PBEsol calculations in VASP are used to find the share of Ga replaced by Al at which the volume per atom of GaN (zinc blende) equals 11.35 Å³ to within 0.04 Å³. Runs are available at 0, 25, 50, 75 and 100 % and at no other settings.

The search opens with a run at 75 %, which gives 10.70 Å³. This is too low. With a single run we cannot tell which direction to move, so a second run is made at 50 %. It gives 10.91 Å³.

The last step went the right way but not far enough, so the next run is at 25 %, further on. It gives 11.14 Å³. At 0 %, the available setting closest to the linear estimate of 2 % from the last two runs, the result is 11.36 Å³. The result is close enough to the target of 11.35 Å³, and no further runs are needed.